Using r2SCAN in VASP 6.6.1, we calculate the band gap of 11 crystals of space group R-3 one at a time until we find one that reaches 4.332 eV within 0.200 eV. Before these calculations were made, the crystal structures had been relaxed with a different method, PBEsol.

The table below lists the mean atomic mass of every candidate, which is known in advance.

```
candidate      mean atomic mass (u)
ZnPtF6                        46.81
Mo6SbTe8                     114.55
Sr6Li2SbAsO12                 42.19
LiBiBr6                       86.92
PdPt3Se8                     110.29
Cr2S3                         40.03
Ba2Zr2Ti3O12                  41.72
ZnCoO3                        34.46
BaNi2Bi2O8                    61.59
LiNbO3                        29.57
CuBiC2O6                      39.25
```

Within crystals of space group R-3, earlier results show that a smaller band gap is mostly found together with a higher mean atomic mass, and we let this guide the choice.

The first candidate is PdPt3Se8, and the calculation gives a band gap of 0.000 eV. As the last result is too low, we pick ZnCoO3, whose mean atomic mass of 34.46 u is lower, and find 0.000 eV. Since the value is too low, the search turns to a lower mean atomic mass, choosing LiNbO3 (29.57 u). It gives 4.407 eV. That falls within the tolerance, so the search ends here with this crystal after three runs.